Using the unnamed code with r2SCAN, we search for the biaxial strain in the (001) plane that gives WAs2 (C2/m) a mean nearest-neighbour distance of 2.544 Å, accepting any result within 0.002 Å of this value. Runs are available at -1, -0.5, 0, +0.5 and +1 % and at no other setting.

The search opens with a run at -1 %, which gives 2.526 Å. As the current result is too low and stretching a crystal usually moves its atoms apart, the search continues on the side this indicates, with 0 %. That run gives 2.543 Å. This lies within the tolerance around the target of 2.544 Å, so the search ends here after two runs.